Here I looked for the biaxial strain in the (0001) plane that gives WS2 (P6_3/mmc) a minimum direct gap of 1.601 eV, allowing a deviation of 0.020 eV. All runs used optB88-vdW in CP2K 2026.2. Keep in mind that we can only run the calculations at 0, +1.2, +2.4 and +3.6 %, so the answer has to be one of those settings.

At 0 %, the starting point, the result is 1.746 eV. Starting at an extreme setting has a useful consequence here: the value was too high, so every remaining candidate lies on the same side. The next run used +2.4 % and returned 1.472 eV. The last two points, joined by a straight line, hit the target at about +1.3 %. The nearest setting to that is +1.2 %, which comes out at 1.601 eV. This result is within the tolerance, which ends the search.